**How to search crystals of space group Pm-3m for a target density**

Our goal is a crystal with a density of 2.6 g/cm³, within 0.3 g/cm³, chosen from 11 crystals of space group Pm-3m. The calculations use PBE in VASP 6.6.1, and we run them for one candidate at a time. For each candidate, the mean atomic mass is already available. The table below lists it.

```
candidate  mean atomic mass (u)
Ga6Si                     63.77
Ta3PbO                   153.21
ScBF6                     21.22
Al3BiO                    61.19
Rb3NaH                    56.08
Ga4AsN3                   49.48
Si2P3                     29.82
SnBi3O                   152.33
K3CO                      29.06
Cu6Mo                     68.18
Ca3Pb2                   106.93
```

Let us use what is already known about crystals of space group Pm-3m. For these crystals, earlier results show that a higher mean atomic mass mostly comes with a higher density, and this helps us decide which candidate to try.

First we take Al3BiO, for which the density is 5.6 g/cm³. The result is above the target. Moving to a lower mean atomic mass leads to K3CO, whose mean atomic mass is 29.06 u. The calculation gives 1.7 g/cm³. The last two results define a straight line, and that line meets the target at a mean atomic mass of about 36.47 u. Of the remaining candidates, Si2P3, with 29.82 u, is the best match. It gives 2.7 g/cm³. This matches the target of 2.6 g/cm³, so this crystal is the one we were looking for. The search took three runs.